## The Young's modulus across elemental crystals and the choice of a candidate

Which of 9 elemental crystals has a Young's modulus of 1125 GPa, to within 20 GPa? To answer this, the Young's modulus is calculated candidate by candidate with PBEsol, using the unnamed code.

Values of the volume per atom from earlier calculations are available for all candidates and are listed below.

\begin{tabular}{lr}
\hline
candidate & volume per atom (Å³) \\
\hline
Si (Cmcm) & 21.566 \\
C (diamond) & 5.612 \\
In (fcc) & 25.606 \\
Ru (hcp) & 13.318 \\
Pd (hcp) & 14.619 \\
Ti (P6/mmm) & 16.472 \\
Li (fcc) & 20.177 \\
Sr (bcc) & 51.180 \\
Si (Ia-3) & 18.006 \\
\hline
\end{tabular}

Among elemental crystals, a larger volume per atom has in earlier results mostly gone together with a lower Young's modulus. The search uses this to decide which candidate to try.

The first candidate is Ti, for which the Young's modulus comes out as 164 GPa. This is too low, so the next candidate should have a smaller volume per atom. We choose C, whose volume per atom is 5.612 Å³, and obtain 1138 GPa. This lies within the tolerance around the target of 1125 GPa, so this crystal is the one sought, found after two runs.